Tuning the strain normal to the plane of Pt8Si7Ge (Pm) by biaxial strain in the (100) plane

Aim of this experiment: find the biaxial strain in the (100) plane that brings the strain normal to the plane of Pt8Si7Ge (Pm) to -2.58 % (tolerance 0.30 %). Method: PBEsol, as implemented in VASP. For this question, only the settings -3, -1.5, +1.5 and +3 % are open to us in the runs.

We start at -3 % and obtain 3.59 %.

Known from physics: a crystal that is stretched in a plane usually gets thinner across it. With the current value too high, the search moves to -1.5 % and obtains 1.62 %.

Drawing a straight line through the last two results, we expect the target near +1.7 %. The closest setting we can use is +1.5 %. It gives -1.47 %.

The last two runs, joined by a straight line, point to roughly +2.6 %. At +3 %, the nearest setting available, the result is -2.73 %.

This lies within the tolerance around the target of -2.58 %, so the search ends after four runs.